### What pressure brings ScAl2InO6 (P-3m1) to the wanted band gap

At which pressure does the band gap of ScAl2InO6 (P-3m1) reach 2.89 eV, within 0.01 eV? Calculations with LDA in Quantum ESPRESSO answer this. The structures used here come from an earlier relaxation with PBEsol. Keep in mind that the crystal can be computed at 0, 3, 6 and 9 GPa only.

We start at 3 GPa. The result is 3.00 eV. Since the result is too high and one point alone does not give a direction, a second run follows at 9 GPa. The result is 3.18 eV. The linear estimate from the last two runs is about -0.7 GPa. The closest setting we can use is 0 GPa, and there the result is 2.90 eV. That result is close enough to 2.89 eV, and the search stops after three runs.